# Selecting from films that contain calcium by work function

Goal: among 13 films that contain calcium, find one with a work function of 2.794 eV within 0.090 eV. Each candidate is calculated in turn with PBEsol using the unnamed plane-wave code. The mean nearest-neighbour distance of each candidate is known from earlier calculations, as listed below.

```
candidate,crystal structure,film,mean nearest-neighbour distance (Å)
BaCaLi4(10-10),–,"11 Å, Ba at the surface",3.14
CaGaIn(10-10),–,"8 Å, In at the surface",2.90
CaRu4Sn6(001),I-42m,4.9 Å,2.76
Sr2Ca2Bi2O(100),Imm2,7.2 Å,2.69
CaNiGe(100),P4/nmm,10.3 Å,2.51
Ca3V3Se2O7(100),–,"8 Å, Se at the surface",1.99
BaSrCa8(110),P4/m,18.6 Å,3.84
CaFe2P2(100),I4/mmm,7.6 Å,2.31
Ba2Sr6Ca(10-11),–,"10 Å, Ca at the surface",3.96
BaSrCa2Sb2O(100),I4mm,7.2 Å,2.74
Ca3V3S2O7(100),–,"8 Å, S at the surface",1.98
CaFe2As2(100),I4/mmm,7.9 Å,2.41
CaZnNiP2(100),I-4m2,3.9 Å,2.35
```

For films that contain calcium, a larger mean nearest-neighbour distance has mostly gone with a smaller work function in earlier results. The choice is guided by that.

For CaZnNiP2(100), the first candidate, the work function is 4.415 eV. That is too high, so a crystal with a larger mean nearest-neighbour distance is next: BaSrCa8(110), whose mean nearest-neighbour distance is 3.84 Å. It gives 2.760 eV. The search ends here, after two runs: this crystal meets the target, 2.794 eV.